## Among crystals of three elements, a crystal with the wanted minimum direct gap

Which of these 11 crystals of three elements has a minimum direct gap of 1.263 eV, to within 0.100 eV? We work through them one at a time with PBE+D3 in Quantum ESPRESSO. Keep in mind that the geometries were taken from an r2SCAN relaxation done beforehand. We have the mean atomic mass for all candidates in hand. Here it is.

| candidate | structure | mean atomic mass (u) |
|---|---|---|
| KNO3 | R3m | 20 |
| Si7GeC8 | P3m1 | 23 |
| Mg2ZnO3 | P-3m1 | 27 |
| Si7PbC8 | P3m1 | 31 |
| Sn2TeS3 | C2 | 77 |
| InAgS2 | I-42d | 72 |
| K2CuSb | Cmcm | 66 |
| MgZn2O3 | P6_3mc | 34 |
| CdZnS2 | Ima2 | 60 |
| Si3As3N | P6_3/m | 46 |
| AgGaS2 | I-42d | 60 |

Earlier results for crystals of three elements show that those with a higher mean atomic mass mostly have a smaller minimum direct gap. We use this to guide the choice among the candidates.

1. We begin with Si7GeC8 and obtain 3.272 eV.
2. That is too high, so next we take a crystal with a higher mean atomic mass: K2CuSb, whose mean atomic mass is 66 u. It gives 1.265 eV.

This is close enough to the target of 1.263 eV, and the search ends with this crystal after two runs.